Setting the volume per atom of MnBe3Au3Hg (R3) by biaxial strain in the (0001) plane

At which biaxial strain in the (0001) plane does the volume per atom of MnBe3Au3Hg (R3) come to 13.816 Å³, within 0.030 Å³? Calculations with PBEsol in VASP answer this. Runs are available only at the following settings: -1.5, 0, +1.5 and +3 %.

The search starts at 0 %, which gives 13.984 Å³. The current value is too high. Since stretching a crystal usually gives it more volume, the next run uses -1.5 %. It gives 13.832 Å³. The result meets the target of 13.816 Å³ within tolerance. The search ends after two runs.